Among 13 films that contain silver, we looked for one with an electron affinity of 3.445 eV, within 0.090 eV. The electron affinity was calculated with PBEsol in GPAW, candidate by candidate.

Earlier work had computed the band gap for all candidates. The values follow.

| candidate | crystal structure | film | band gap (eV) |
|---|---|---|---|
| Na4Ag2S3(111) | – | 11 Å, Ag at the surface | 0.686 |
| GaAgAsBr(010) | Cc | 8.3 Å | 1.119 |
| LiZn2AgP2(110) | – | 8 Å, Ag at the surface | 0.387 |
| Ag2Te(010) | P2_1/c | 6.6 Å | 0.470 |
| Ag2GeS3(010) | Cmc2_1 | 10.4 Å | 0.906 |
| AgF(001) | rock salt | 4.9 Å | 0.158 |
| AgBiSCl2(100) | Cmcm | 4.0 Å | 2.037 |
| Cu4Ag2S3(001) | – | 8 Å, Ag at the surface | 0.622 |
| TaAgO3(11-20) | R-3c | 5.5 Å | 2.180 |
| AgO(001) | I4_1/a | 11.5 Å | 0.265 |
| AgHF2(11-20) | R-3m | 9.2 Å | 1.700 |
| AlAgSe2(110) | I-42d | 8.4 Å | 1.723 |
| Li2AgCl3(010) | Immm | 13.1 Å | 2.769 |

The choice followed earlier results for films that contain silver. In these, the electron affinity was mostly smaller where the band gap was larger.

The first candidate was Na4Ag2S3(111). Its electron affinity came out as 4.717 eV.

That was too high. So a crystal with a larger band gap came next: AgBiSCl2(100), with 2.037 eV. It gave 4.264 eV.

Above the target. A crystal with a larger band gap was needed. We took Li2AgCl3(010) (2.769 eV), which gave 2.851 eV.

We drew a straight line through the last two results. It reached the target at a band gap of about 2.461 eV. The closest remaining candidate was TaAgO3(11-20) (2.180 eV). It gave 3.449 eV.

That was within the tolerance, so this crystal was the one sought. No more crystals were tried.